# The mean nearest-neighbour distance of crystals of four elements and the search for a target value

Which of 13 crystals of four elements has a mean nearest-neighbour distance of 2.466 Å, within 0.030 Å? The mean nearest-neighbour distance is calculated with PBEsol in VASP 6.6.1, one candidate at a time. Known mean atomic mass of each candidate:

```json
[
  {"candidate": "NaLaSi2O6", "structure": "P4/mmm", "mean atomic mass (u)": 31},
  {"candidate": "Nb3Ir4WSi4", "structure": "Pm", "mean atomic mass (u)": 112},
  {"candidate": "Ti4CdP4S", "structure": "I4/mmm", "mean atomic mass (u)": 46},
  {"candidate": "Sc2In2As3F3", "structure": "C2", "mean atomic mass (u)": 60},
  {"candidate": "Ca3HfTi2O9", "structure": "P-3m1", "mean atomic mass (u)": 36},
  {"candidate": "Zn3HgSeS3", "structure": "P3m1", "mean atomic mass (u)": 71},
  {"candidate": "CsRbBa2Cl6", "structure": "P4/mmm", "mean atomic mass (u)": 71},
  {"candidate": "MgCd3Te2S2", "structure": "R3m", "mean atomic mass (u)": 85},
  {"candidate": "CuSiSbS", "structure": "R3m", "mean atomic mass (u)": 61},
  {"candidate": "ZrTiPd2Si4", "structure": "Pm", "mean atomic mass (u)": 58},
  {"candidate": "CsK3Pd2Cl8", "structure": "Fmmm", "mean atomic mass (u)": 53},
  {"candidate": "GaTlTeSe", "structure": "P4/mbm", "mean atomic mass (u)": 120},
  {"candidate": "Zn3Cd2HgSe6", "structure": "P3m1", "mean atomic mass (u)": 91}
]
```

In earlier results for crystals of four elements, mean atomic masses and mean nearest-neighbour distances mostly rise together, a higher mean atomic mass going with a larger mean nearest-neighbour distance. This guides the choice.

For Ti4CdP4S, tried first, the mean nearest-neighbour distance comes out at 2.404 Å. Too low, hence ZrTiPd2Si4, with mean atomic mass 58 u, which is higher. It gives 2.474 Å. This crystal is therefore the answer, found after two runs.